### Search over pressure for a wanted density of GaAs (zinc blende)

Sought: the pressure at which GaAs (zinc blende) has a density of 5.16 g/cm³, within 0.02 g/cm³. Calculations with GFN1-xTB in tblite 0.8.0. Of all settings, only 0, 2, 4 and 6 GPa can be used for runs.

First run at 6 GPa gives 5.44 g/cm³.

As pressure raises the density, a value that is too high points to 4 GPa. That run gives 5.31 g/cm³.

By a straight line through the last two runs, the target lies at about 1.7 GPa. Run at 2 GPa, the nearest available: 5.16 g/cm³.

This meets the target: 5.16 g/cm³ at 2 GPa, reached in three runs.